At which share of Al replaced by Ga does the band gap of Al2O3 (C2/m) come to 2.1 eV, to within 0.1 eV? This question is addressed through PBEsol calculations carried out in CP2K. It should be noted that results can be obtained only at 0, 25, 50, 75 and 100 %.

The initial run was made at 25 % and produced 3.6 eV. The value exceeds the target, but from one run it cannot be told which way to go. A second calculation at 75 % was carried out for this reason and yielded 2.5 eV. A straight line through the last two runs reaches the target at about 93 %. The nearest available setting is 100 %, which gave 2.1 eV. This value agrees with the target of 2.1 eV within the tolerance, and the search ends here.